Task: find the share of Ge replaced by Si at which the volume per atom of Ge4Sn (C2/m) reaches 24.936 Å³, within 0.070 Å³. Calculations use r2SCAN in the unnamed plane-wave code. The calculations cover 0, 12.5, 50, 87.5 and 100 %. No other settings are available.

Start at 0 %. Result: 25.139 Å³. Too high on the first run, which used an end setting. The remaining settings all lie on one side. Next: 50 %. Result: 23.775 Å³. A straight line through the last two runs reaches the target at about 7 %. The nearest available setting is 12.5 %. It gives 24.783 Å³. The target 24.936 Å³ sits between the results for 0 % and 12.5 %. These settings are neighbours, and no setting lies between them. Neither result is within the tolerance. Best result: 24.783 Å³, from 12.5 %. Estimated crossing point on a straight line: about 7 %.